## Locating a crystal with a set volume per atom among crystals of space group P3m1

Which of 11 crystals of space group P3m1 has a volume per atom of 26.68 Å³, within 0.60 Å³? The volume per atom is calculated with MACE-MPA-0 in MACE, one candidate at a time. Each candidate is listed with its known mean atomic mass:

| candidate | mean atomic mass (u) |
|---|---|
| MgPbSeS | 86 |
| GaIn2As2P | 80 |
| Zn3Hg3SeS5 | 86 |
| AlNi | 43 |
| GaCuS2 | 49 |
| ZrFe6Si3Ge3 | 56 |
| MgZnCd2O4 | 47 |
| AlB2Sb2As | 61 |
| ScAlBN3 | 21 |
| InBP2 | 47 |
| Co3Ni3WMo | 79 |

Among crystals of space group P3m1, those with a higher mean atomic mass have mostly had a larger volume per atom in earlier results, and the search uses this. The search starts with AlNi, which gives 12.81 Å³. The value lies below the target, so MgPbSeS is chosen for its higher mean atomic mass, 86 u. It yields 31.53 Å³. Following a linear estimate, the target should lie at a mean atomic mass of about 75 u. No remaining crystal is closer to this than Co3Ni3WMo, at 79 u. Its result is 11.75 Å³. The result lies below the target, so GaIn2As2P is tried next, as its mean atomic mass is higher (80 u). It gives 26.72 Å³. The result is within the tolerance. This crystal is the one sought, found after four runs.